Of 10 crystals that contain hydrogen, which reaches a minimum direct gap of 2.189 eV, within 0.080 eV? Calculations with r2SCAN+D3(BJ) in the unnamed code answer this, one candidate at a time.

Earlier calculations give the volume per atom for each candidate, as follows.

\begin{tabular}{lr}
\hline
candidate & volume per atom (Å³) \\
\hline
H2C11OF4 (P-1) & 10.497 \\
H2C4SN (P2\_1/c) & 11.494 \\
H3C4S (P2\_1/c) & 11.433 \\
H8SeC9 (P2\_1/c) & 10.266 \\
H8C9O (P2\_1/c) & 8.746 \\
H3C4S2NO (P-1) & 12.206 \\
H3Se2C4NO (P-1) & 13.057 \\
H4C8N (P-1) & 10.097 \\
H4C5 (P2\_1/c) & 9.162 \\
HC (Pbca) & 9.261 \\
\hline
\end{tabular}

The choice is guided by earlier results for crystals that contain hydrogen: a larger volume per atom usually comes with a smaller minimum direct gap.

1. First candidate: H4C5. Its minimum direct gap comes out as 3.335 eV.
2. Too high. Next is a crystal with a larger volume per atom: H2C11OF4, at 10.497 Å³. It gives 2.147 eV.

This is within the tolerance, and the search stops at this crystal after two runs.